Finding the share of N replaced by P that gives AlBN2 (Pmc2_1) a chosen mean nearest-neighbour distance

In this part I wanted to find out at which share of N replaced by P the mean nearest-neighbour distance of AlBN2 (Pmc2_1) reaches 1.764 Å, within 0.020 Å. To answer this I ran calculations with PBEsol in GPAW 26.7.0. Only 0, 25, 50, 75 and 100 % could be used as settings in my runs.

The first calculation was at 100 %, and the result was 2.079 Å. Since I had started at one end of the range and the result was too high, I could only move in one direction. I chose 75 % next, and it gave 1.882 Å. A linear estimate from the last two runs put the target at about 60 %. I could not use that value exactly, so I ran 50 % instead and obtained 1.775 Å. Because this result is within the tolerance of the target, I did not need any further runs.